Crystals that contain arsenic: identification of a crystal with a specified longitudinal speed of sound

Target: a longitudinal speed of sound of 5.84 km/s within 0.06 km/s, among 9 crystals that contain arsenic. Each candidate was calculated individually with WC using SIESTA 5.4.2. Known values of the mean atomic mass for the candidates are as follows.

| candidate | structure | mean atomic mass (u) |
|---|---|---|
| GaAs | zinc blende | 72.32 |
| Ca6Sb2AsN | Fm-3m | 57.29 |
| ZnSiAs2 | I-42d | 60.83 |
| AlAs | zinc blende | 50.95 |
| AlInAs2 | I-42d | 72.91 |
| InAs | zinc blende | 94.87 |
| Sr2AsBr | R-3m | 82.52 |
| Li4AsH | I4_1/a | 17.28 |
| Si3As4 | P-43m | 54.85 |

Earlier results for crystals that contain arsenic show that those with a higher mean atomic mass mostly have a lower longitudinal speed of sound. This trend guided the choice of candidates.

Starting with Ca6Sb2AsN, the longitudinal speed of sound comes out as 5.14 km/s.

Since the value falls short of the target, AlAs was taken next because of its lower mean atomic mass of 50.95 u. The result is 5.83 km/s.

This crystal meets the criterion, and the search stops here.